Which of the crystals that contain lithium has the wanted elastic constant C11

Among 11 crystals that contain lithium, we look for one with an elastic constant C11 within 4.0 GPa of 107.9 GPa. Calculations with MACE-MPA-0 in MACE 0.3.16 are run for one candidate at a time.

The table below lists the mean nearest-neighbour distance of every candidate, taken from earlier calculations.

| candidate | mean nearest-neighbour distance (Å) |
|---|---|
| LiGaS2 (I-42d) | 2.3451 |
| LiMgAuSn (F-43m) | 2.8960 |
| LiLa2ZnTl2 (P-6m2) | 3.0423 |
| Li8RhO6 (P6_3cm) | 1.9407 |
| NaLiZrMoO6 (R3) | 2.0072 |
| Li4AlAgPd2 (R-3m) | 2.5875 |
| LiZr (CsCl type) | 2.9018 |
| LiInO (P4/mmm) | 2.1684 |
| NaLiFe2As2 (P4mm) | 2.5089 |
| Na3LiNb4N8 (R-3m) | 2.2177 |
| LiSiPb (P6_3/mmc) | 2.9276 |

Earlier results for crystals that contain lithium show that those with a larger mean nearest-neighbour distance mostly have a lower elastic constant C11. This guides the choice.

For the first candidate, LiZr, the calculation gives 68.2 GPa.

The result is below the target. We therefore turn to a crystal with a smaller mean nearest-neighbour distance, namely Li4AlAgPd2 (2.5875 Å), and obtain 101.2 GPa.

A straight line through the last two results puts the target at a mean nearest-neighbour distance of about 2.5237 Å. Among the remaining candidates, NaLiFe2As2 comes nearest, with 2.5089 Å, and gives 105.3 GPa.

The search is therefore complete after three runs, and this crystal is the answer.